Finding the strain along [001] under uniaxial stress that gives La2Y2N3F3 (Pm) a chosen effective hole mass

The aim is to find the strain along [001] under uniaxial stress at which the effective hole mass of La2Y2N3F3 (Pm) reaches 1.223 mₑ, within 0.005 mₑ. Calculations with PBE in SIESTA answer this. The available runs cover the settings -1.6, -0.8, 0, +0.8 and +1.6 %. No other setting can be run.

At 0 %, the result is 1.169 mₑ. The result lies below the target. To find the direction, a second run follows at −1.6 %, giving 1.113 mₑ. A linear estimate puts the target at roughly +1.54 %. The nearest setting, +1.6 %, gives 1.222 mₑ. This result lies within the tolerance, so the search ends here.